**Finding a crystal with a chosen surface energy among films that contain aluminium**

The target is a surface energy of 1.149 J/m², within 0.010 J/m². The candidates are 13 films that contain aluminium. One candidate at a time is calculated with EAM in LAMMPS 22 Jul 2025. Earlier calculations give the mean nearest-neighbour distance of each candidate. The table lists these values.

```
candidate     crystal structure    film  mean nearest-neighbour distance (Å)
AlCu3(001)                 Pmmn   9.1 Å                                2.507
TiAl2(001)             I4_1/amd   6.0 Å                                2.791
Al4Ag3(100)                C2/m   5.7 Å                                2.806
TiAl(10-10)               P-3m1  10.2 Å                                2.786
TiTaAl8(110)               P2/m   5.1 Å                                2.702
TiAl2Cu(100)               Imm2   4.1 Å                                2.690
Al6Ni(11-20)               R-3m   7.0 Å                                2.666
AlCu5(100)                 C2/m  19.0 Å                                2.547
Al5Ni2(100)                C2/m   8.9 Å                                2.499
Al3Ag(11-20)              P-6m2  10.1 Å                                2.772
Al2Ni(11-20)              P-3m1   9.7 Å                                2.460
Al4Ag(10-11)               R-3m  10.0 Å                                2.776
TaAl2Ni(100)              I-4m2   3.8 Å                                2.628
```

The choice of candidate follows a rule for films that contain aluminium. In earlier results, a larger mean nearest-neighbour distance mostly came with a lower surface energy. For Al4Ag(10-11), the first candidate, the surface energy is 1.062 J/m². A result that is too low calls for a smaller mean nearest-neighbour distance. The candidate TiTaAl8(110) has 2.702 Å. It yields 1.088 J/m². If the last two results are joined by a straight line, the target corresponds to a mean nearest-neighbour distance of roughly 2.528 Å. Among those not yet calculated, AlCu5(100) (2.547 Å) is nearest, and the result is 1.302 J/m². The linear estimate from the last two results is a mean nearest-neighbour distance of roughly 2.658 Å. Al6Ni(11-20), with 2.666 Å, is the closest of those left, and its result is 1.151 J/m². This is the crystal sought. The search stops after four runs.